We determine the biaxial strain in its plane at which the band gap of SnSe (single layer) reaches 1.66 eV to within 0.01 eV, using r2SCAN calculations in VASP 6.6.1. No settings other than 0, +1.2, +2.4 and +4.8 % were included in the calculations.

Starting at 0 %, we obtain 1.49 eV. With the extreme setting yielding an insufficient value in the first run, the remaining candidates all lie on a single side. The subsequent calculation at +2.4 % returns 1.74 eV. From a linear estimate through the last two points, the target should lie at roughly +1.6 %. At +1.2 %, the closest available setting, we obtain 1.66 eV. The target is reproduced within the tolerance, and the search terminates at this point.